## Finding a chosen band gap among crystals that contain silicon

The aim is to find, among 9 crystals that contain silicon, a crystal whose band gap is 0.93 eV, to within 0.20 eV. Candidates are calculated one after the other using HSE12s in VASP 6.6.1. Each crystal structure had first been relaxed with HSE06, and these calculations build on that.

To guide the choice, the mean atomic mass is known for all candidates:

| candidate | structure | mean atomic mass (u) |
|---|---|---|
| Ag2HgSiTeSe3 | Cm | 101 |
| SnSiO4 | P6_3mc | 35 |
| SnSiO4 | P4_122 | 35 |
| SiSn3O8 | P3m1 | 43 |
| SnSiO4 | Pmma | 35 |
| SiO2 | P6_3/mmc | 20 |
| Si3SnO8 | P3m1 | 28 |
| AlSiP3 | Pnma | 30 |
| SnSiO4 | F-43m | 35 |

Among crystals that contain silicon, a higher mean atomic mass has mostly gone with a smaller band gap in earlier results. That is a useful guide for picking the next candidate. First up is SnSiO4 (P6_3mc), with a result of 5.39 eV. Too high. Moving to a higher mean atomic mass, the next choice is Ag2HgSiTeSe3 (101 u), which yields 0.86 eV. This is the crystal that was being looked for, so the search ends here.